Target: an electron affinity of 4.804 eV, within 0.070 eV, among 13 films that contain tin. Candidates are computed in turn with PBE in GPAW 26.7.0.

Each candidate's mean nearest-neighbour distance, taken from earlier calculations:

```
candidate	crystal structure	film	mean nearest-neighbour distance (Å)
SnS(010)	Pnma	6.0 Å	2.51
ZnSnAsP(11-20)	R3m	8.3 Å	2.47
Mg6SiGeSn(100)	Imm2	9.2 Å	2.74
MgSnPb4S6(110)	P2/m	10.8 Å	2.69
Cu2SnS3(010)	Cc	11.6 Å	2.32
ZnSnO3(001)	C2/m	18.0 Å	1.97
Cd2SnF6(100)	I4/mmm	5.9 Å	2.32
SnSiO4(110)	C222_1	5.3 Å	1.72
Ge2SnTe3(11-20)	–	13 Å, Sn at the surface	2.88
CsKSnCl6(110)	F-43m	7.4 Å	2.68
Cd2SnO4(010)	Pbam	15.2 Å	2.13
MgSnAs2(11-20)	R3m	8.7 Å	2.58
CdSnS3(11-20)	R-3	6.6 Å	2.48
```

For films that contain tin, earlier results suggest that the electron affinity is mostly smaller where the mean nearest-neighbour distance is larger, so the choice follows the mean nearest-neighbour distance. The first candidate, SnSiO4(110), gives 5.610 eV. To come down, the next choice is Cd2SnO4(010), whose mean nearest-neighbour distance of 2.13 Å is larger. It gives 5.370 eV. This is too high. The next candidate should have a larger mean nearest-neighbour distance. Cu2SnS3(010), at 2.32 Å, gives 4.842 eV. This crystal fits the target, so the search stops here.